We look for the biaxial strain in the (0001) plane that brings the volume per atom of ScInN2 (R3m) to 14.80 Å³. A deviation of 0.03 Å³ is allowed. The method is MACE-MPA-0+D3(BJ), in MACE. We can run the calculation at -1.6, -0.8, 0, +0.8 and +1.6 % only.

Start at 0 %. The result is 15.05 Å³. The result is too high. Recall that stretching a crystal usually gives it more volume. We therefore try -1.6 % and get 14.78 Å³. That is close enough. The search took two runs. Exactly 14.80 Å³ would follow at about -1.481 %, by interpolation between the runs.